**Which of the films with (010) faces has the ionisation energy we want**

Calculations with HSE06@PBE in GPAW, made one candidate at a time, are used to find which of 10 films with (010) faces reaches an ionisation energy of 5.214 eV, within 0.060 eV. Each structure had first been relaxed with PBE, a separate method from that used for the calculations themselves.

Previous calculations supply the band gap of all the candidates, gathered in the table below.

```
candidate        crystal structure    film  band gap (eV)
GaAlN2(010)                     Cm   7.9 Å          3.325
AlInO3(010)                     Cc  12.3 Å          3.705
Al5GaAs4P2(010)                 Cm   6.0 Å          0.975
TaNO(010)                   P2_1/c   5.1 Å          1.795
MgSiN2(010)                 Pna2_1  13.0 Å          4.244
AlGaInAs3(010)                  Cm   6.2 Å          1.070
GaAl3N4(010)                    Cm   7.9 Å          3.621
MgSiSb2(010)                Pna2_1  13.5 Å          1.271
Ga3AlN4(010)                    Cm   8.0 Å          3.052
AlGaSbAs(010)                   Cm   8.4 Å          1.537
```

For films with (010) faces, past results indicate that the band gap and the ionisation energy tend to rise together. A larger band gap therefore points to a higher ionisation energy, which informs the next choice.

For Ga3AlN4(010), the first crystal calculated, the ionisation energy is 6.619 eV.

That is too high, so the next candidate should have a smaller band gap: MgSiSb2(010), with 1.271 eV. It gives 5.196 eV.

MgSiSb2(010) meets the target with 5.196 eV, after two runs.